Calculations with PBE in GPAW search 13 crystals of space group P6_3/mmc for a mean nearest-neighbour distance of 3.0092 Å, within 0.0500 Å. One candidate is calculated at a time.

The mean atomic mass is already available for each candidate. It is shown in the table.

\begin{tabular}{lr}
\hline
candidate & mean atomic mass (u) \\
\hline
Ru2C3 & 47.63 \\
LiHg3 & 152.18 \\
Li2Pt & 69.65 \\
Nb2InC & 78.16 \\
Ga3Ge & 70.45 \\
Nb2RuC & 74.72 \\
BeAgAs & 63.93 \\
Cs2Pt & 153.63 \\
Co2Ge & 63.50 \\
C & 12.01 \\
NiSb & 90.23 \\
BaIn2As2 & 103.36 \\
Mg3Cd & 46.33 \\
\hline
\end{tabular}

For crystals of space group P6_3/mmc, earlier results link a higher mean atomic mass with a larger mean nearest-neighbour distance in most cases. The choice of the next candidate followed this rule.

The search starts with Nb2InC. The result is 2.4040 Å.

The result is below the target. So the next candidate has a higher mean atomic mass: BaIn2As2, at 103.36 u. It gives 2.8782 Å.

This is too low. A crystal with a higher mean atomic mass is next. This is LiHg3, with a mean atomic mass of 152.18 u. It gives 3.0209 Å.

The crystal meets the condition. The search took three runs.